**Target volume per atom of Zn3GaInO6 (R3m) by varying the pressure**

At which pressure does the volume per atom of Zn3GaInO6 (R3m) reach 11.598 Å³, within 0.050 Å³? Calculations with SevenNet-l3i5 in SevenNet answer this. The possible settings are 0, 5, 10 and 15 GPa, and no others.

A first calculation at 0 GPa yields 12.289 Å³. The current value is too high. Pressure lowers the volume per atom, so 5 GPa is the next choice, and it gives 11.899 Å³. A linear estimate from the last two runs puts the target at about 8.9 GPa, so we run the closest setting, 10 GPa, and get 11.568 Å³. After three runs, 10 GPa gives 11.568 Å³, which meets the target.

The runs described above, in sequence:

\begin{tabular}{lr}
\hline
pressure (GPa) & volume per atom (Å³) \\
\hline
0 & 12.289 \\
5 & 11.899 \\
10 & 11.568 \\
\hline
\end{tabular}